**Crystals of space group R3m: selection of a candidate by volume per atom**

Which of 12 crystals of space group R3m has a volume per atom of 22.49 Å³, to within 0.50 Å³? To answer this, candidates are calculated one after another with PET-MAD-S 1.6+D3(BJ) in UPET.

The following table gives the known mean atomic mass for every candidate.

```
candidate	mean atomic mass (u)
Be2PI	44.0
CsLaNF	76.2
AlInP2	50.9
LiYPCl	40.6
SnPbAsP	108.0
InBiSe3	112.1
Si4SnC5	29.1
AlInSbAs	84.6
InSbTeSe2	104.4
Zn3Cd2Te4Se	101.0
KLaBr3Cl	75.5
CdHg4S5	107.5
```

Earlier results for crystals of space group R3m show that those with a higher mean atomic mass mostly have a larger volume per atom. This guides the choice of candidates.

For SnPbAsP, the first candidate, the volume per atom comes out as 32.83 Å³. The value is above the target. A lower mean atomic mass is therefore sought, and AlInP2 (50.9 u) is calculated next, giving 22.70 Å³. Accordingly, this is the crystal sought, and the search is concluded.